## Searching crystals that contain silicon for a target maximum zone-centre phonon frequency without LO shift

This section searches 15 crystals that contain silicon for one whose maximum zone-centre phonon frequency without LO shift is 332.9 cm⁻¹, within 20.0 cm⁻¹. Each candidate is calculated in turn with LDA in CP2K.

The following table lists the mean nearest-neighbour distance of each candidate, taken from earlier calculations.

| candidate | structure | mean nearest-neighbour distance (Å) |
|---|---|---|
| Si6GeSn5 | Cm | 2.438 |
| ZrSiGe2 | P3m1 | 2.450 |
| Si2SnCO8 | P-4m2 | 1.520 |
| Si5Sn3 | Amm2 | 2.443 |
| Si5Ge3 | P-43m | 2.353 |
| Si4Ge5Sn | I-4 | 2.394 |
| SiGe | Ama2 | 2.354 |
| Si3GeSn2 | Imm2 | 2.448 |
| Si3C | R3m | 1.999 |
| Si7Sn | R3 | 2.356 |
| SiGe7 | Pmm2 | 2.397 |
| SiGe | I-4m2 | 2.543 |
| TiSi | P4/nmm | 2.624 |
| Si2PbC3 | I-4m2 | 1.942 |
| ZrSiTe | P4/nmm | 2.761 |

Since earlier results for crystals that contain silicon show that those with a larger mean nearest-neighbour distance mostly have a lower maximum zone-centre phonon frequency without LO shift, the mean nearest-neighbour distance of each candidate offered a guide to where its maximum zone-centre phonon frequency without LO shift would lie.

TiSi is calculated first. Its maximum zone-centre phonon frequency without LO shift is 305.7 cm⁻¹. With the value too low, a candidate with a smaller mean nearest-neighbour distance follows. SiGe (I-4m2), whose mean nearest-neighbour distance is 2.543 Å, gives 251.8 cm⁻¹. With SiGe (I-4m2), the result moved in the wrong direction, so the mean nearest-neighbour distance does not fully determine the outcome. The search continues from here. With the value too low, a candidate with a smaller mean nearest-neighbour distance follows. Si5Sn3, whose mean nearest-neighbour distance is 2.443 Å, gives 442.9 cm⁻¹. The last two results, joined by a straight line, point to a mean nearest-neighbour distance of about 2.501 Å. Running ZrSiGe2 (2.450 Å), the nearest remaining, gives 348.4 cm⁻¹. This crystal is the one that was looked for, and the search ends after four runs.